**Search among crystals of two elements for a crystal with a set minimum direct gap**

Among 12 crystals of two elements, a crystal with a minimum direct gap of 1.0 eV, within 0.2 eV, is sought. Candidates are calculated one after the other with PBEsol in the unnamed code. Below, the candidates are listed together with their formation energy, known from earlier calculations.

\begin{tabular}{lr}
\hline
candidate & formation energy (eV/atom) \\
\hline
CO2 (P6\_322) & -0.79 \\
Al4C3 (R-3m) & -0.11 \\
RuSe2 (Pa-3) & -0.49 \\
ScN (zinc blende) & -1.70 \\
Sn2S3 (Pnma) & -0.47 \\
SnO2 (Pbcn) & -1.72 \\
CaF2 (fluorite) & -3.96 \\
BaTe3 (P-42\_1m) & -0.92 \\
Mg3P2 (Ia-3) & -0.66 \\
Ga2Se3 (P6\_122) & -0.53 \\
HfSe2 (Pca2\_1) & -1.17 \\
Si3Ge5 (P-43m) & 0.01 \\
\hline
\end{tabular}

Among crystals of two elements, a higher formation energy has mostly been found together with a smaller minimum direct gap in earlier results. The choice of the next candidate is guided by this.

A first calculation was made for ScN, giving 2.4 eV. That is too high, so the next candidate should have a higher formation energy: HfSe2, with a formation energy of -1.17 eV/atom. It gives 1.0 eV. With this result, the crystal sought is identified, and the search is stopped.